# Setting the volume per atom of Ni2AsBr (P-6m2) by pressure

This section determines the pressure at which Ni2AsBr (P-6m2) has a volume per atom of 13.868 Å³, within 0.090 Å³, using PBEsol in the unnamed plane-wave code. Calculations can only be run at 0, 5, 10 and 15 GPa.

With the first setting, 0 GPa, the value is 15.720 Å³. Because pressure lowers the volume per atom, a value that is too high calls for a move toward 5 GPa. The run there gives 14.960 Å³. A straight line through the last two runs reaches the target at about 12.2 GPa. The nearest available setting is 10 GPa, which gives 14.355 Å³. According to a straight line through the last two runs, about 14.0 GPa should meet the target. The run at 15 GPa, the closest setting, gives 13.879 Å³. This meets the target: at 15 GPa, the value is 13.879 Å³, after four runs in total.